Finding the biaxial strain in its plane that gives Mg2H2O3 (single layer) the wanted ionisation energy

At which biaxial strain in its plane does Mg2H2O3 (single layer) have an ionisation energy of 3.863 eV? We accept a deviation of 0.005 eV. The calculations use PBE in GPAW. The available settings are 0, +0.75, +1.5 and +3 %. No other values can be used.

We start at 0 %. The result is 3.837 eV. The first run used the setting at one end of the range, and its value is too low. Only settings on one side are left. The next run uses +1.5 %. It gives 3.887 eV.

A straight line through the last two points crosses the target near +0.78 %. The closest setting we can run is +0.75 %. It gives 3.863 eV. We are close enough to 3.863 eV now, so we stop. In total we made three runs.